# Candidates for a given elastic constant C33 from crystals of space group R-3m that contain fluorine

We look for a crystal among 10 crystals of space group R-3m that contain fluorine whose elastic constant C33 is 147.2 GPa, to within 4.0 GPa. Each candidate is calculated in turn, using PET-OMat-S in UPET.

The table below gives the mean nearest-neighbour distance of each candidate, taken from earlier calculations.

| candidate | mean nearest-neighbour distance (Å) |
|---|---|
| Cs2ZrFe3F12 | 2.1583 |
| SrCoF6 | 1.9158 |
| Cs4Ni3HgF12 | 2.2743 |
| CaCoF6 | 1.8964 |
| Cs4CrPtF12 | 2.2150 |
| BaCoF6 | 1.9375 |
| Cs4MnNi3F12 | 2.2624 |
| Cs2ZrNi3F12 | 2.1237 |
| Rb4CrPtF12 | 2.1757 |
| Cs2ZrZn3F12 | 2.1379 |

Among crystals of space group R-3m that contain fluorine, a larger mean nearest-neighbour distance mostly goes with a lower elastic constant C33. The search uses this rule to choose the next candidate. The first candidate is Cs2ZrFe3F12. Its elastic constant C33 comes out as 55.9 GPa. Too low, so we move to a smaller mean nearest-neighbour distance. The candidate is CaCoF6, at 1.8964 Å. The calculation yields 149.0 GPa. This matches the target of 147.2 GPa within the tolerance. It is the crystal that was sought.